### Searching films with (0001) faces for a given ionisation energy

The workflow calculates the ionisation energy of 10 films with (0001) faces, one at a time. It stops when a result lies within 0.200 eV of 6.503 eV. The calculations use HSE06@PBE in GPAW. Before these calculations, the structures had been relaxed with PBEsol. Earlier calculations give the band gap for every candidate. They are listed below.

```
candidate      crystal structure                               film  band gap (eV)
K3Sb(0001)              P6_3/mmc                             21.4 Å           0.98
Si3Cl(0001)                    –  10 Å, H-capped, Cl at the surface           1.35
In2O3(0001)                 R-3c                              7.3 Å           3.01
MgSnO3(0001)                 R-3                             14.1 Å           4.59
Si2SeO3(0001)                  –             7 Å, Se at the surface           3.53
C(0001)                 P6_3/mmc                   12.5 Å, H-capped           3.04
GaInO3(0001)                 R-3                              4.7 Å           2.90
La2O3(0001)                P-3m1                             18.1 Å           5.65
SnO2(0001)                P3_121                             12.5 Å           3.13
Rb3Sb(0001)             P6_3/mmc                              5.6 Å           0.77
```

Earlier results for films with (0001) faces show that those with a larger band gap mostly have a higher ionisation energy. This guides the choice of candidates. The first calculation is for In2O3(0001). The ionisation energy is 7.904 eV. This result is too high. The next candidate therefore has a smaller band gap. It is Si3Cl(0001), with a band gap of 1.35 eV. Its result is 5.859 eV. The result lies below the target. The search moves to a larger band gap. The next candidate is GaInO3(0001), with 2.90 eV. It yields 6.568 eV. The calculation for GaInO3(0001) yields 6.568 eV, which satisfies the target. No further candidates are needed. The search used three runs.